Setting the density of BaAgBi (P6_3/mmc) by variation of pressure

At which pressure does the density of BaAgBi (P6_3/mmc) reach 7.454 g/cm³, within 0.020 g/cm³? This is determined by calculations with PET-OMat-S in UPET 0.3.1. The available settings are limited to 0, 0.5, 1 and 1.5 GPa.

A first run at 0 GPa gives 7.316 g/cm³. Result so far: too low. It is known that pressure raises the density. Accordingly, 0.5 GPa was run next and gave 7.453 g/cm³. This meets the target of 7.454 g/cm³ within the tolerance. No further runs were made.